# Search over biaxial strain in the (100) plane for a target volume per atom in BaSr2Ru3O9 (Cmmm)

The target is a volume per atom of 12.511 Å³ for BaSr2Ru3O9 (Cmmm), with a tolerance of 0.030 Å³. We vary the biaxial strain in the (100) plane and compute each setting with SevenNet-l3i5 in SevenNet 0.13.0. We restrict the calculations to the settings -4.5, -3, -1.5 and 0 %, since the setup admits no others.

We begin with a run at 0 %. It gives 12.914 Å³. The current value is too high. Since stretching a crystal usually gives it more volume, the search moves to -1.5 %, which gives 12.720 Å³. A straight line through the last two runs reaches the target at about -3.1 %. The nearest available setting is -3 %, and it gives 12.522 Å³. This is close enough to the target of 12.511 Å³, and the protocol ends after three runs.